Our aim was to find a candidate among 10 crystals with the antifluorite structure with a Fermi velocity within 0.1 ×10⁵ m/s of 13.1 ×10⁵ m/s. The calculations were done one crystal at a time in GPAW with rSCAN. From earlier calculations we already know the volume per atom for every candidate. These values are shown here:

```
candidate,volume per atom (Å³)
Ga2Pt,17.4
Al2Au,18.2
Mg2Pt,20.2
Ga2Au,19.0
Al2Pt,17.2
In2Au,23.7
Cd2Pt,21.6
In2Ag,24.0
Rh2P,14.1
In2Pt,21.8
```

Our choice was guided by earlier results for crystals with the antifluorite structure, where those with a larger volume per atom mostly also have a higher Fermi velocity. For Rh2P, our first candidate, we get a Fermi velocity of 8.7 ×10⁵ m/s. The result is too low. In2Ag, with a volume per atom of 24.0 Å³, is a candidate with a larger volume per atom, and it gives 13.0 ×10⁵ m/s. Since this is within the tolerance of the target, we can stop here.